We want a mean nearest-neighbour distance of 2.515 Å for NbP (WC type), within 0.002 Å. The setting to change is the biaxial strain in the (10-10) plane. All runs are r2SCAN calculations in GPAW. Only a fixed set of settings can be used. These are -2.25, -1.5, -0.75 and 0 %.

The first run, at 0 %, gives 2.544 Å.

With the value too high, and knowing that stretching a crystal usually moves its atoms apart, we choose -1.5 %. This run gives 2.524 Å.

Fit a straight line to the last two points. It predicts the target at about -2.17 %. So we try -2.25 %, which gives 2.514 Å.

It is within the tolerance. So three runs were enough to reach the target.